This memo tracks a search through 11 lead-doped crystals for a substitution energy of -0.42 eV, within 0.09 eV. Each candidate is run separately with r2SCAN+D3(BJ) in VASP 6.6.1. Earlier calculations give the following distance to the site's neighbours for each candidate.

```
candidate,crystal structure,defect,mean distance to neighbours (Å)
In2TeSe,P6_3mc,"Pb-doped, cell of 32 atoms",2.9687
SbBr3,R-3,"Pb-doped, cell of 32 atoms",3.0179
ScAlSe3,P3m1,"Pb-doped, cell of 35 atoms",2.8271
Sb2S3,C2/m,"Pb-doped, cell of 30 atoms",2.7513
Bi2BrClO2,P4mm,"Pb-doped, cell of 24 atoms",2.3870
Sb2Te2Se,R-3m,"Pb-doped, cell of 35 atoms",3.1085
BiSBr,Pnma,"Pb-doped, cell of 24 atoms",2.8871
Ga4TeSe2S,P3m1,"Pb-doped, cell of 32 atoms",2.7134
GaSe,P-6m2,"Pb-doped, cell of 32 atoms",2.7460
BiSI,Pnma,"Pb-doped, cell of 24 atoms",2.8283
BiSbTe2S,R3m,"Pb-doped, cell of 35 atoms",3.0675
```

Earlier work on lead-doped crystals gives a useful rule of thumb: larger distance to the site's neighbours, mostly lower substitution energy. That is what steers the next pick.

Starting with Pb-doped Bi2BrClO2, we get a substitution energy of 1.23 eV.

That is too high, so we move to a crystal with a larger distance to the site's neighbours: Pb-doped Sb2S3, at 2.7513 Å. It gives 0.03 eV.

From the last two runs, a linear estimate suggests a distance to the site's neighbours near 2.8879 Å. Pb-doped BiSBr is closest among the rest at 2.8871 Å, and it comes out at 0.86 eV.

Pb-doped BiSBr moved us further from the target, contrary to the rule of thumb. So distance to the site's neighbours alone does not decide it, and we continue. Since the value is too high, we try Pb-doped Sb2Te2Se, which has a larger distance to the site's neighbours of 3.1085 Å. Result: -0.37 eV.

So this is the one, and the search ends here.